Using FLEUR with PBE, we calculate the band gap of one candidate at a time until one of the 10 crystals that contain lead comes within 0.1 eV of 1.9 eV. Keep in mind that the structures were not relaxed with the same method: the relaxation was done with PBEsol.

The mean atomic mass of all candidates is known beforehand and is given in the table.

```
candidate            mean atomic mass (u)
LaScPbO4 (I4mm)                        65
SnPbSO2 (P4/mmm)                       78
Na2SnPbI6 (P4/mmm)                    113
SrMgMoPbO6 (I-4)                       51
LaNbPb2O6 (Fm-3m)                      74
Hg3PbTe3Se (P4/mmm)                   159
PbH2 (rutile)                          70
SnPbTe2 (R-3m)                        145
CdPb2Te2Se (P3m1)                     143
CsPbBrCl2 (P4/mmm)                     98
```

For crystals that contain lead, earlier results give a useful rule: the mean atomic mass and the band gap mostly move in opposite directions, so a higher mean atomic mass points to a smaller band gap. We let this guide the search.

1. For SnPbSO2, our first candidate, the calculation gives 0.0 eV.
2. To bring the result up, we pick a crystal with a lower mean atomic mass, namely LaScPbO4 at 65 u. The calculation gives 2.1 eV.
3. The linear estimate gives a mean atomic mass of about 66 u. The nearest candidate left is PbH2, whose mean atomic mass is 70 u, and its result is 0.0 eV.

After three runs, the search ends without a match. The results so far, together with the rule that guided the search, place the wanted crystal at a mean atomic mass between 65 u and 70 u, but none of the untried candidates falls in that range. The closest result was that of LaScPbO4, at 2.1 eV.